Using VASP with HSE06, we search for the biaxial strain in the (100) plane at which the band gap of CaCdF4 (P4/mmm) equals 6.20 eV, allowing 0.01 eV. The crystal structures were relaxed beforehand with PBE. Runs can be performed at -1.6, -0.8, 0, +0.8 and +1.6 %, but not at any intermediate setting.

Our first run is at 0 % and gives 6.16 eV. The value is below the target. A second run at +0.8 % is needed to find the direction, and gives 6.13 eV. A linear estimate from the last two results points to about -1.07 %, so we run at -0.8 % and obtain 6.20 eV. The result falls within the tolerance, and no further runs are needed.